The density of B2SbAs (R3m) is to be brought to 5.95 g/cm³, within 0.02 g/cm³, by choosing the pressure. Each run is an LDA calculation in Quantum ESPRESSO. Restrict the search to 0, 2, 4 and 8 GPa, since these are the only settings at which runs can be carried out.

At 0 GPa the result is 5.87 g/cm³. The value so far is too low. Since pressure raises the density, the next setting to try is 4 GPa, which gives 6.05 g/cm³. A linear estimate from the last two runs puts the target near 1.8 GPa. We take the closest setting, 2 GPa, and obtain 5.96 g/cm³. The result agrees with the target of 5.95 g/cm³ within the tolerance, so no further runs are needed.